A screen of zinc-doped crystals by maximum gap near the Fermi level

We looked among 14 zinc-doped crystals for one whose maximum gap near the Fermi level came to 6.4 eV, within 0.1 eV, calculating one candidate after another with PBEsol in Quantum ESPRESSO 7.5.

Below are the candidates together with their change in volume per atom, as found in earlier calculations.

```
candidate   crystal structure                      defect  change in volume (%)
MgMnO3                    R-3  Zn-doped, cell of 40 atoms                   0.1
Sc3In2N5                 C2/m  Zn-doped, cell of 30 atoms                  -1.2
GaIn2P3                  P3m1  Zn-doped, cell of 24 atoms                  -2.5
Li4CrMoO8                Amm2  Zn-doped, cell of 28 atoms                   0.7
Mg2VBr6                 P-31m  Zn-doped, cell of 27 atoms                  -0.8
BaLiF3       cubic perovskite  Zn-doped, cell of 40 atoms                   2.6
CaCd2P2                 P-3m1  Zn-doped, cell of 30 atoms                  -1.2
AlGa2In2P5                R3m  Zn-doped, cell of 30 atoms                  -0.4
GaN                  wurtzite  Zn-doped, cell of 36 atoms                   0.2
YCuO2                    R-3m  Zn-doped, cell of 28 atoms                   0.4
RbLiSe                 P4/nmm  Zn-doped, cell of 24 atoms                   2.2
NaAgH2O2             P2_12_12  Zn-doped, cell of 36 atoms                  -3.7
CdPbSeS                   R3m  Zn-doped, cell of 28 atoms                  -1.3
Sc2CdS4                spinel  Zn-doped, cell of 28 atoms                  -1.9
```

This rule held for zinc-doped crystals in earlier results: those with a larger change in volume per atom mostly had a larger maximum gap near the Fermi level. It shaped the order of the search. The search began with Zn-doped RbLiSe, which gave 1.9 eV. Since the value was below the target, Zn-doped BaLiF3 was tried next, with a larger change in volume per atom of 2.6 %. The result was 6.4 eV. The match was close enough to 6.4 eV, and the search among the crystals ended with this one.